The question addressed here is at which biaxial strain in the (0001) plane the mean nearest-neighbour distance of Ti3Co3SiGe2 (P-6) reaches 2.438 Å, within 0.002 Å, and it is answered by SevenNet-0 calculations in SevenNet. Calculations are available only at -2, -1, 0, +1 and +2 %, so the answer can be given only in terms of these settings.

The first setting tried is 0 %, which gives 2.423 Å. The present value is too low. Given that stretching a crystal usually moves its atoms apart, the appropriate step is towards +1 %, and the run at that setting returned 2.432 Å.

A linear estimate from the two latest runs gives about +1.7 % for the target, and the nearest available setting, +2 %, produces 2.441 Å. At this point the search stops without success. The results for +1 % and +2 % enclose the target of 2.438 Å, yet these neighbouring settings both miss the tolerance. Of the two, +2 % comes closest with 2.441 Å, and a linear estimate between them puts the target at approximately +1.7 %.

The complete sequence of runs set out above is given in the table below, from the first calculation to the last.

```json
[
  {"strain (%)": 0, "mean nearest-neighbour distance (Å)": 2.423},
  {"strain (%)": 1, "mean nearest-neighbour distance (Å)": 2.432},
  {"strain (%)": 2, "mean nearest-neighbour distance (Å)": 2.441}
]
```